Among 12 crystals that contain titanium, which one has a formation energy of -1.428 eV/atom, to within 0.100 eV/atom? Each candidate is calculated in turn with r2SCAN, using VASP. From previous calculations we already know the mean nearest-neighbour distance of each candidate. These values are collected in the following table.

```
candidate           mean nearest-neighbour distance (Å)
Mg2Ti3GaO8 (R-3m)                                  1.99
TiAg3 (P4/mmm)                                     2.85
TiMoSi4 (P2/c)                                     2.50
La4Hf3TiO14 (R-3m)                                 2.12
Ti2TaNbAl12 (Pmmm)                                 2.70
TiSi (I-4m2)                                       2.51
TiPtSi2 (Pmmm)                                     2.59
Hf2TiNbS8 (Cmm2)                                   2.42
BaTiSe3 (Amm2)                                     2.62
Ti4Si3C (Fmmm)                                     2.48
NaTiO2 (R3m)                                       2.13
TiZnBr6 (R-3)                                      2.53
```

For crystals that contain titanium, previous calculations suggest that the mean nearest-neighbour distance and the formation energy tend to rise together. We choose the next candidate on that basis. First, NaTiO2 is calculated, giving a formation energy of -2.685 eV/atom. The value lies below the target, and the next choice is therefore Hf2TiNbS8, with a larger mean nearest-neighbour distance of 2.42 Å. Its result is -1.448 eV/atom. This is the crystal we were looking for, so the search stops here.